Starting from 13 crystals of four elements, candidates were calculated one by one with GLLB-SC in GPAW to find one with an effective electron mass of 0.95 mₑ, within 0.03 mₑ. Relaxed structures were taken from prior r2SCAN calculations. Before the search, the minimum direct gap of each candidate was already known from earlier calculations:

\begin{tabular}{lr}
\hline
candidate & minimum direct gap (eV) \\
\hline
YScIn2N4 (Cm) & 2.4 \\
NaSn2BiO6 (P4mm) & 4.1 \\
BaMgI2F2 (Cm) & 5.0 \\
Si4GePbN8 (Pm) & 3.1 \\
Sr2ZrTiO6 (Fm-3m) & 4.8 \\
Tl2SnAs2S6 (P-3) & 2.1 \\
Cd6Te4SeS (P3) & 1.0 \\
Hf2SnPbO6 (Amm2) & 4.2 \\
Al2InAs2P (I-4m2) & 2.3 \\
Ba3MgNb2O9 (P-3m1) & 5.4 \\
TlPbI2Br (Pmmm) & 2.7 \\
Y2Sc3Al3N8 (Cm) & 2.7 \\
CdPbSeS (Pmm2) & 2.3 \\
\hline
\end{tabular}

Among crystals of four elements, a larger minimum direct gap mostly went with a larger effective electron mass in earlier results, and the search made use of this.

The search began with Al2InAs2P, whose effective electron mass came out as 0.15 mₑ. The result was below the target, and the next candidate was chosen with a larger minimum direct gap. This was BaMgI2F2 (5.0 eV), which gave 0.83 mₑ. This was too low, so a crystal with a larger minimum direct gap came next: Ba3MgNb2O9, with a minimum direct gap of 5.4 eV. It gave 0.93 mₑ. With this, the crystal matching 0.95 mₑ had been found, after three runs.